At what thickness of a film with (100) faces does the band gap of GeO2 (rutile) reach 4.4 eV, within 0.1 eV? Calculations with HSE06@PBE in GPAW are used to answer this. The geometries were taken from an earlier relaxation with PBEsol. The available settings are limited to 4.4, 8.9, 13.3 and 17.7 Å.

We start at 8.9 Å, which gives 4.0 eV.

This is too low, and one run does not show in which direction to go, so a second run is made at 4.4 Å. It gives 4.4 eV.

The result lies within the tolerance, so the search stops here.